### Progress report: share of N replaced by P and the mean nearest-neighbour distance of AlN (rock salt)

For AlN (rock salt), I want to know at which share of N replaced by P the mean nearest-neighbour distance equals 2.437 Å to within 0.020 Å. I run VASP with PBEsol at a series of settings to find out. Runs are possible only at 0, 25, 50, 75 and 100 %, so the answer has to come from these settings.

I started at 100 %, which gives 2.517 Å. Since the first value, taken at one end of the available settings, was too high, the remaining candidates all lie on a single side. Next comes 50 %, and it gives 2.302 Å.

Fitting a line to the last two runs puts the target at about 81 %, so I went to 75 % as the nearest setting. It gives 2.425 Å. This meets the target within the tolerance, so I concluded the search after three runs.